Finding the pressure at which VReTe3S (P3m1) reaches a chosen volume per atom

Using VASP 6.6.1 with r2SCAN+D3(BJ), several runs were made to find the pressure at which VReTe3S (P3m1) has a volume per atom of 22.1 Å³, allowing a difference of 0.1 Å³. It should be kept in mind that runs are possible only at 0, 1, 2, 3 and 4 GPa.

The first run, at 0 GPa, gives 22.8 Å³.

Because pressure lowers the volume per atom, and the value at this point is too high, it makes sense to move to 2 GPa. This run gave 21.6 Å³.

The last two results suggest, using a straight line, that the target lies at about 1.2 GPa. The run at 1 GPa, the nearest available setting, gives 22.1 Å³.

This meets the target of 22.1 Å³ within the tolerance, and the search ends.